This section describes a search for the biaxial strain in the (001) plane that brings the volume per atom of Sr2SnPbO6 (C2/m) to 15.11 Å³, with a tolerance of 0.04 Å³. All runs use PBE in Quantum ESPRESSO. The available settings are limited to 0, +1.5, +3 and +4.5 %, and no runs are possible at other values.

Starting at 0 %, the first result is 14.57 Å³. The next setting is +3 %, since the value so far is too low and stretching a crystal usually gives it more volume. The run with +3 % returns 15.10 Å³. With this result inside the tolerance, the search is complete after two runs.